Among 11 crystals of space group R-3m that contain copper, the aim was to find one with a maximum atomic spin moment of 7.1 μB, within 0.2 μB. Each candidate was calculated separately with PBE+U in VASP 6.6.1.

For each candidate, the volume per atom was known from earlier calculations. The values were as follows.

| candidate | volume per atom (Å³) |
|---|---|
| Gd2HfCu9 | 16.4 |
| Mn3Cu3O8 | 10.7 |
| TaV3Cu2O8 | 11.6 |
| Co3Cu4SbO8 | 12.2 |
| V3MnCu4O8 | 10.5 |
| MgNi4Cu3O8 | 9.5 |
| Gd3Ga7Cu2 | 18.6 |
| MnNi3Cu4O8 | 9.7 |
| Cs2Co3CuF12 | 15.8 |
| Mn2Co3CuO8 | 10.3 |
| VAl3Cu3O8 | 10.0 |

Among crystals of space group R-3m that contain copper, a larger volume per atom had mostly come with a larger maximum atomic spin moment in earlier results, so this trend was followed when picking candidates.

1. For the first candidate, Cs2Co3CuF12, the maximum atomic spin moment was 3.1 μB.
2. Because the result was too low, the search turned to a larger volume per atom. Gd3Ga7Cu2, with a volume per atom of 18.6 Å³, gave 7.0 μB.

This was the crystal that was being looked for, so the search ended.